# Adjusting the biaxial strain in the (111) plane to set the volume per atom of Mg3CdO4 (Pm-3m)

The search concerned Mg3CdO4 (Pm-3m): at which biaxial strain in the (111) plane would its volume per atom be 10.957 Å³, within 0.010 Å³? It was carried out with PBE in VASP. No settings other than -1.5, -1, -0.5 and 0 % could be used for the runs.

Starting at -0.5 %, the calculation gave 10.875 Å³. Because stretching a crystal usually gives it more volume, and the value up to this point was too low, 0 % was taken as the next setting. It yielded 10.953 Å³. The result was therefore close enough to the target of 10.957 Å³, and no further runs were made.